Finding the biaxial strain in the (001) plane that gives GaB4P5 (Cm) a chosen band gap

At which biaxial strain in the (001) plane does the band gap of GaB4P5 (Cm) reach 0.980 eV, to within 0.005 eV? Calculations with LAK in VASP are used to find out. The crystal structures had been relaxed beforehand with another method, PBEsol. The choice of settings is limited to -1.2, 0, +1.2 and +2.4 %, and no further values can be calculated.

A first calculation at 0 % yields 0.960 eV. The value is too low. A single run cannot tell us in which direction to move, so we try -1.2 % next, which gives 0.820 eV. Going in that direction made matters worse. A run at +2.4 %, on the other side, gives 0.992 eV. One result at 0 % and another at +2.4 % lie on either side of the target, so we take +1.2 %, which lies between them. The result is 0.980 eV. This is within the tolerance of the target, and the search is complete.